SrSnO3 (R-3): finding the strain along [0001] under uniaxial stress for a given volume per atom

Search for the strain along [0001] under uniaxial stress that brings the volume per atom of SrSnO3 (R-3) to 14.47 Å³, within 0.01 Å³. The values are calculated with PBEsol in Quantum ESPRESSO. Runs can be made only at -3, -2, -1 and 0 %. Settings in between cannot be run.

A first calculation at 0 % yields 14.64 Å³.

Because stretching a crystal usually gives it more volume and the current value is too high, the next setting to try is -2 %. This yields 14.47 Å³.

The result is close enough to the target 14.47 Å³. No further run is needed.